At what biaxial strain in the (001) plane does Al5Ni (C2/m) have a density of 3.56 g/cm³, within 0.01 g/cm³? PET-OMat-S runs in UPET are used to find out. At 0, +1.5, +3 and +4.5 % a run is possible, and at no other setting.

The first run, at 0 %, gives 3.61 g/cm³. The value so far is too high. Since stretching a crystal usually lowers its density, the next setting is +3 %. It gives 3.52 g/cm³. A straight line through the last two runs reaches the target near +1.7 %. The nearest available setting is +1.5 %, which gives 3.56 g/cm³. Here the search ends, since the result is within the tolerance.

All runs described above are listed below in the order they were made.

| strain (%) | density (g/cm³) |
|---|---|
| 0 | 3.61 |
| 3 | 3.52 |
| 1.5 | 3.56 |